Solving for the isotropic strain at which TiC (rock salt) reaches a target volume per atom

Task: find the isotropic strain that brings the volume per atom of TiC (rock salt) to 10.75 Å³. The result may deviate by 0.04 Å³. We compute with r2SCAN in the unnamed code. The search is limited to the settings 0, +1, +2 and +2.5 %.

The first run is at 0 %. It gives 10.13 Å³. The value so far is too low. We know that a stretched lattice has more volume per atom. The next setting is therefore +1 %. It gives 10.44 Å³. A linear estimate puts the target at about +2.00 %. The closest setting we can use is +2 %. This yields 10.75 Å³. This is close enough. The search is complete after three runs.